### Search among crystals that contain fluorine for a target band gap

For 10 crystals that contain fluorine, the question is which one has a band gap of 10.3 eV within 0.2 eV. Runs use G0W0@LDA with ABINIT, one crystal at a time. The geometries were relaxed with PBEsol prior to these calculations.

Each candidate with its known mean atomic mass:

```
candidate,structure,mean atomic mass (u)
ScAgF4,P4/mmm,38
PbClF,P4/nmm,87
CaF2,fluorite,26
MgF2,fluorite,21
CsF,P6_3/mmc,76
NaF,rock salt,21
KF,rock salt,29
ZrNF,half-Heusler,41
KMgF3,cubic perovskite,24
RbZnF3,cubic perovskite,42
```

Within crystals that contain fluorine, earlier data link a higher mean atomic mass with a smaller band gap in most cases. This guides the choice, and the rule is not applied beyond crystals that contain fluorine.

ScAgF4 comes first and gives 5.2 eV.

The result falls short of the target. Next is MgF2, whose mean atomic mass is lower at 21 u, and it gives 10.9 eV.

Linear estimate: a mean atomic mass of about 23 u. The nearest remaining candidate, KMgF3 (24 u), gives 11.7 eV.

The result for KMgF3 moved away from the target, against the rule of thumb, so the mean atomic mass is not all that counts. The search continues. The next candidate, KF, has a higher mean atomic mass of 29 u and gives 10.2 eV.

The search stops here, since this crystal meets the target. Total: four runs.